For YSc2InN4 (I-4m2), the volume per atom depends on strain along [110] under uniaxial stress. Which value gives 12.369 Å³, within 0.010 Å³? PBEsol calculations in VASP 6.6.1 decide. For this search, the available settings are -3, -2, -1 and 0 %. Values in between cannot be calculated.

First try: −3 %. This gives 12.166 Å³.

Here the result is too low. It is known that stretching a crystal usually gives it more volume. Following this, we try −2 %. It yields 12.234 Å³.

The linear estimate from the last two runs is 0.0 %. Nearest to that is 0 %, which gives 12.372 Å³.

That is close enough to 12.369 Å³. The search stops after three runs.